The search looks among 10 crystals of space group R3m for one with a band gap of 0.42 eV, within 0.05 eV. Each candidate is calculated in turn with LDA in PySCF. The geometries come from an earlier relaxation with PBEsol. Each candidate's mean atomic mass is known beforehand, as listed below.

```
candidate   mean atomic mass (u)
SnPb4Te4Se                   154
Si3Sn                         51
CdHgTeS                      118
Si4SnC5                       29
AgBiTe2                      143
Al2AsP                        40
ZrSiC2                        36
SiSn2Pb                      118
Cd2SeS                        84
Si3GeSn2N8                    36
```

The search was guided by earlier results for crystals of space group R3m. In these, the band gap is mostly smaller where the mean atomic mass is higher. The first calculation, for ZrSiC2, gives 0.91 eV. This exceeds the target. Cd2SeS is chosen next, since its mean atomic mass of 84 u is higher. The result is 0.45 eV. The crystal meets the condition. The search took two runs.